Screening crystals that contain silver for elastic constant C33

The aim is a crystal among 14 crystals that contain silver whose elastic constant C33 is 217 GPa, within 6 GPa. The elastic constant C33 is obtained with PET-OMat-S in UPET 0.3.1 for one candidate after another.

Below is the formation energy of each candidate, taken from earlier calculations.

| candidate | formation energy (eV/atom) |
|---|---|
| Co2Ni2Ag (R-3m) | 0.219 |
| Al3CoAgPt (P4mm) | -0.526 |
| CoCu2Ag (P3m1) | 0.224 |
| LaCoAgGe2 (I-4m2) | -0.415 |
| LiAg2PS4 (I-42m) | -0.439 |
| Ca3Ag3SbAs2 (P-62m) | -0.751 |
| Al4NiAg3 (R3) | -0.147 |
| HfTiAg (I4mm) | -0.085 |
| Al2AgAsSe2 (I-4m2) | -0.552 |
| In4CuAg (I422) | 0.005 |
| Ag2PdH4 (I4/mmm) | 0.154 |
| Sc2AgAsSe2 (I-4m2) | -0.945 |
| TaAl2Ag (I4/mmm) | 0.121 |
| Ag2Au3Bi (R32) | 0.018 |

The choice among crystals that contain silver is guided by earlier results. Within crystals that contain silver, a higher formation energy mostly comes with a higher elastic constant C33.

The first candidate is In4CuAg, with an elastic constant C33 of 69 GPa. Too low, so the search moves to a higher formation energy. CoCu2Ag, with 0.224 eV/atom, gives 213 GPa. This crystal satisfies the target, and no further candidates are needed.